The search covers 11 crystals of space group Cm. The goal is an effective electron mass of 0.074 mₑ, within 0.009 mₑ. Each candidate is calculated in turn with PBEsol+D3(BJ) in GPAW. All calculations start from structures relaxed with PBEsol. For each candidate, the minimum direct gap is already known from earlier calculations. The values follow.

| candidate | minimum direct gap (eV) |
|---|---|
| Zn10TeSe8S | 0.9 |
| GaAlN2 | 3.0 |
| Cd10TeSe8S | 0.3 |
| Al3InSbAs3 | 0.9 |
| Ga6SbAsP4 | 0.8 |
| Ga5InAs3P3 | 0.7 |
| Al2In2BAs5 | 0.3 |
| AlGa3O6 | 2.7 |
| Ga5SbAs2P2 | 0.5 |
| Mg10TeSe8S | 1.7 |
| Al2GaInO6 | 2.8 |

The candidates are crystals of space group Cm. In earlier results for such crystals, a larger minimum direct gap mostly went with a larger effective electron mass. This rule guides the search.

The first candidate is Al3InSbAs3. Its effective electron mass comes out at 0.101 mₑ.

This is above the target. A candidate with a smaller minimum direct gap is needed, and Ga5SbAs2P2 (0.5 eV) is chosen. It gives 0.051 mₑ.

A linear estimate from the last two results gives a minimum direct gap of about 0.7 eV. The nearest remaining candidate is Ga5InAs3P3, with 0.7 eV. Its result is 0.080 mₑ.

This crystal matches the target. The search ends after three runs.